For LiGa2Pd (Heusler), we vary the pressure until the mean nearest-neighbour distance matches 2.59 Å within 0.01 Å. All runs use MS2 in GPAW 26.7.0. The available settings are limited to 0, 5, 10 and 15 GPa.

The first run, at 0 GPa, gives 2.63 Å.

So far the result is too high. From physics, pressure usually brings the atoms closer together. This points to 10 GPa, and the run gives 2.57 Å.

A linear estimate from the last two runs places the target near 6.7 GPa. We run the closest available setting, 5 GPa, and obtain 2.60 Å.

The result meets the target of 2.59 Å within the tolerance, so the search stops after three runs.